ZnS (zinc blende): lattice parameter a against pressure

Question: at which pressure does the lattice parameter a of ZnS (zinc blende) reach 5.2412 Å, within 0.0100 Å? We answer this with AM05 calculations in ABINIT. Runs can be done at 0, 3, 6, 9 and 12 GPa and nowhere else. Any answer has to come from one of these settings.

Run 1 is at 3 GPa and gives 5.2992 Å. So far the result is too high. From physics, pressure usually shortens the lattice parameters. The next setting is chosen on the side this points to. 6 GPa gives 5.2439 Å. This value is close enough to the target of 5.2412 Å. The search took two runs.